Search among crystals of space group R3 for a specified elastic constant C33

Among 14 crystals of space group R3, the one with an elastic constant C33 of 176.3 GPa, within 8.0 GPa, was sought. The elastic constant C33 was calculated for one candidate at a time with MACE-MPA-0 in MACE 0.3.16. Earlier calculations have provided the volume per atom for each candidate. These values are given below.

| candidate | volume per atom (Å³) |
|---|---|
| HfZn2GeO6 | 10.908 |
| VAlNi2O6 | 9.655 |
| NbAlCd2S6 | 21.230 |
| Cu2SiGeO6 | 9.708 |
| Al8AsP7 | 19.571 |
| Ti2GaCuSe6 | 21.100 |
| Ni3PdSi4 | 11.938 |
| FeCuSn2O6 | 11.966 |
| CaSc2SnO6 | 12.859 |
| Y2AlInO6 | 12.730 |
| InCo4Ge3 | 13.330 |
| NaLiNbSbS6 | 24.574 |
| LiSn2BiO6 | 12.969 |
| HfZn2SnO6 | 11.913 |

Earlier results for crystals of space group R3 show that those with a larger volume per atom mostly have a lower elastic constant C33. This relation was used to guide the choice of candidates. First, Ti2GaCuSe6 was calculated, yielding an elastic constant C33 of 47.6 GPa. Too low a result led to the choice of a crystal with a smaller volume per atom, namely LiSn2BiO6 (12.969 Å³), which yielded 158.6 GPa. The two most recent results, joined by a straight line, point to a volume per atom of roughly 11.672 Å³. HfZn2SnO6, with 11.913 Å³, is the nearest remaining candidate, and its calculation gave 174.1 GPa. The search was accordingly concluded, this crystal being the one that was looked for.